The question here is which of 12 crystals that contain oxygen has a net spin moment per atom of 1.219 μB, within 0.040 μB. The net spin moment per atom is calculated one candidate at a time with vdW-DF-C09 in SIESTA. Before these calculations, all structures were relaxed with r2SCAN. The table below gives the density of states near the Fermi level of the candidates, as obtained in earlier calculations.

```
candidate  structure  DOS within 0.2 eV of the Fermi level (states/eV per atom)
BaSrZrVO6      F-43m                                                      0.326
SrZrVPbO6      F-43m                                                      0.327
Ti2FeNiO6         R3                                                      0.673
Mn4C3O          R-3m                                                      0.717
SrCaZrVO6      F-43m                                                      0.313
SrCaRu2O6       Imm2                                                      0.587
CrO2        P4_2/mnm                                                      0.249
SrRuO3          Imma                                                      0.518
Ba2ZrRuO6     P4/mmm                                                      0.434
SrMgZrVO6      F-43m                                                      0.278
Mn2FeNiO6         R3                                                      0.570
SrRuO3        I4/mcm                                                      0.592
```

In earlier results for crystals that contain oxygen, crystals with a higher density of states near the Fermi level were mostly found to have a larger net spin moment per atom. This is taken into account when selecting the next candidate. The first candidate is SrMgZrVO6, and its net spin moment per atom comes out as 0.098 μB. To bring the value up, we go to a higher density of states near the Fermi level. The candidate Mn4C3O, at 0.717 states/eV per atom, gives 1.217 μB. This is the crystal that was looked for, so the search ends here.